# Which biaxial strain in the (001) plane sets the band gap of MgF2 (rutile) to a given value

Target: band gap of MgF2 (rutile) equal to 6.69 eV within 0.01 eV, varying biaxial strain in the (001) plane. Method LDA, code CP2K. Only -1, -0.5, 0, +0.5 and +1 % can be run, and nothing in between.

I began at 0 % and got 6.73 eV. Above the target, and one run cannot tell which way to move. At +0.5 %: 6.69 eV. The target was 6.69 eV, and this result is within the tolerance, which ends the search.